**Searching among films with (11-20) faces for a target electron affinity**

Among 12 films with (11-20) faces, we look for an electron affinity of 3.816 eV, within 0.080 eV, by computing one candidate at a time with PBE in GPAW.

We list the band gap of all candidates, taken from earlier calculations, in the table below.

```json
[
  {"candidate": "AlBN2(11-20)", "crystal structure": "P3m1", "film": "7.2 Å", "band gap (eV)": 2.4},
  {"candidate": "KSbO3(11-20)", "crystal structure": "R-3", "film": "11.0 Å", "band gap (eV)": 2.3},
  {"candidate": "ZnCd2Te3(11-20)", "crystal structure": "P3m1", "film": "6.9 Å", "band gap (eV)": 1.5},
  {"candidate": "SiGe2Sn(11-20)", "crystal structure": "P3m1", "film": "6.2 Å, H-capped", "band gap (eV)": 1.7},
  {"candidate": "ZnBeTeS(11-20)", "crystal structure": "R3m", "film": "7.8 Å", "band gap (eV)": 2.0},
  {"candidate": "In2SbAs(11-20)", "crystal structure": "R3m", "film": "9.1 Å", "band gap (eV)": 0.7},
  {"candidate": "CdHgTeSe(11-20)", "crystal structure": "P3m1", "film": "6.8 Å", "band gap (eV)": 1.4},
  {"candidate": "Ga2SbAs(11-20)", "crystal structure": "P3m1", "film": "4.2 Å", "band gap (eV)": 1.5},
  {"candidate": "Cs2O(11-20)", "crystal structure": "R-3m", "film": "10.6 Å", "band gap (eV)": 0.5},
  {"candidate": "In2SbP(11-20)", "crystal structure": "R3m", "film": "6.7 Å", "band gap (eV)": 0.4},
  {"candidate": "AgSnTeSe(11-20)", "crystal structure": "R3m", "film": "8.4 Å", "band gap (eV)": 0.2},
  {"candidate": "Ga2InSb2As(11-20)", "crystal structure": "P3m1", "film": "6.6 Å", "band gap (eV)": 0.4}
]
```

The choice of candidates follows a trend seen in earlier results for films with (11-20) faces. In these, a larger band gap usually comes with a smaller electron affinity.

AgSnTeSe(11-20) comes first, with a calculated electron affinity of 4.756 eV. Since the result is too high, the next candidate has a larger band gap. In2SbAs(11-20) (0.7 eV) gives 4.056 eV. A larger band gap should lower the result, so we calculate CdHgTeSe(11-20), with 1.4 eV, and find 4.096 eV. The result for CdHgTeSe(11-20) moves away from the target, against the rule of thumb, so the band gap is not all that counts. We continue the search. To bring the value down, we move to SiGe2Sn(11-20), which has a larger band gap (1.7 eV). Its result is 3.295 eV. A smaller band gap should raise the result, so we calculate ZnCd2Te3(11-20), with 1.5 eV, and find 3.768 eV. The crystal thus meets the target of 3.816 eV, and no further candidate is needed.